**The transverse speed of sound across crystals that contain nickel and the search for a match**

Our target is a transverse speed of sound of 3.0 km/s, within 0.1 km/s, among 11 crystals that contain nickel. Candidates are calculated one at a time with EAM in LAMMPS 22 Jul 2025.

Earlier calculations give the volume per atom for every candidate, as summarised in the following table.

| candidate | structure | volume per atom (Å³) |
|---|---|---|
| AlNiCu3 | R3m | 12.58 |
| Ni3Pd | R-3m | 12.10 |
| Co2Ni2Pd3Pt | Amm2 | 12.99 |
| FeNi2 | P2/m | 10.45 |
| Al4Ni3 | C2/m | 13.90 |
| CoNi6Cu | P4/mmm | 11.04 |
| Co3Ni3Pt2 | P4mm | 11.65 |
| NiCu2Ag | P4/mmm | 13.33 |
| Ni2CuPt12 | I4/m | 14.13 |
| NiCu2Au | P2/m | 13.02 |
| NiAg | R-3m | 14.55 |

Earlier work on crystals that contain nickel shows that their volume per atom and transverse speed of sound mostly move in opposite directions: a larger volume per atom tends to mean a lower transverse speed of sound. This informs our choice. First in line is NiCu2Au. Its transverse speed of sound is 1.5 km/s. This is too low, so we turn to a crystal with a smaller volume per atom: FeNi2, whose volume per atom is 10.45 Å³. It gives 3.9 km/s. Drawing a straight line through the last two points, we expect the target at a volume per atom of roughly 11.41 Å³. Co3Ni3Pt2, at 11.65 Å³, is the nearest of those remaining and gives 2.1 km/s. A linear estimate from the two latest results points to a volume per atom around 11.05 Å³, and CoNi6Cu (11.04 Å³) is the nearest candidate still left. It gives 3.0 km/s. This meets the target of 3.0 km/s within the tolerance, so the search ends with this crystal.